Goal: a density of 6.6 g/cm³ ± 0.1 g/cm³ among 10 crystals that contain aluminium. Candidates are calculated one by one (PBE, VASP 6.6.1). Already available for all candidates is the mean atomic mass:

<table>
<tr><th>candidate</th><th>mean atomic mass (u)</th></tr>
<tr><td>Ti2AlN (P6_3/mmc)</td><td>34</td></tr>
<tr><td>La2AlCu (P4/mmm)</td><td>92</td></tr>
<tr><td>AlGa2Bi3 (P6_3mc)</td><td>132</td></tr>
<tr><td>AlGaIn4Sb6 (P3m1)</td><td>107</td></tr>
<tr><td>AlGa2As2N (P3m1)</td><td>55</td></tr>
<tr><td>Sc3AlGa2N6 (C2/m)</td><td>32</td></tr>
<tr><td>TiAl2 (fluorite)</td><td>34</td></tr>
<tr><td>AlWCO (P3m1)</td><td>60</td></tr>
<tr><td>Al2GaSb3 (Cc)</td><td>81</td></tr>
<tr><td>YSc2Al2N5 (C2/m)</td><td>30</td></tr>
</table>

Guide: for crystals that contain aluminium, earlier results show a higher density mostly where the mean atomic mass is higher.

First: La2AlCu, giving 5.9 g/cm³. The result is too low. AlGaIn4Sb6, with the higher mean atomic mass of 107 u, follows and gives 5.2 g/cm³. Against the rule of thumb, AlGaIn4Sb6 lands further from the target. Mean atomic mass alone does not decide, and the search goes on. Since the value falls short of the target, AlGa2Bi3 was taken next because of its higher mean atomic mass of 132 u. The result is 6.6 g/cm³. The result meets 6.6 g/cm³ within the tolerance, and this crystal is the one looked for.